## Screening crystals that contain rhenium by formation energy

Goal: a formation energy of -0.749 eV/atom, to within 0.020 eV/atom. The candidates are 8 crystals that contain rhenium. PBE+D3(BJ) calculations in GPAW are run for one at a time. Earlier calculations give the volume per atom of each candidate. The table lists them.

```
candidate           volume per atom (Å³)
ReMoTe4 (P-6m2)                     24.0
ReW2MoTe8 (Pm)                      24.3
ReW3Se4S4 (R3m)                     18.2
ReSn3S8 (P-6m2)                     20.6
ReTeS (P6_3mc)                      19.7
ReW2MoSe8 (Pm)                      20.2
Nb2Re2Se5S3 (P3m1)                  19.3
ReW2MoS8 (Pm)                       17.7
```

For crystals that contain rhenium, earlier results help. When the volume per atom is larger, the formation energy is mostly higher as well. The choice follows this trend.

Candidate one is ReTeS. Its calculated formation energy is -0.116 eV/atom. The value is above the target. Next is ReW2MoS8, with a smaller volume per atom of 17.7 Å³. It gives -0.761 eV/atom. This is within the tolerance. It is the crystal we were looking for.